### Finding the strain along [0001] under uniaxial stress at which Ga5InAs6 (P3m1) reaches a target mean nearest-neighbour distance

Here is how I found the strain along [0001] under uniaxial stress at which Ga5InAs6 (P3m1) has a mean nearest-neighbour distance of 2.4576 Å, to within 0.0010 Å. All runs were done with MACE-MPA-0+D3(BJ) in MACE. Runs are possible only at -3, -2, -1 and 0 %, so that is the set of settings to choose from.

The first setting was 0 %, with a result of 2.4756 Å.

The value so far was too high, and since stretching a crystal usually moves its atoms apart, the next setting had to lie on the side that corrects this. I chose -2 %, which gave 2.4571 Å. Since this lies within the tolerance, the search was complete after two runs.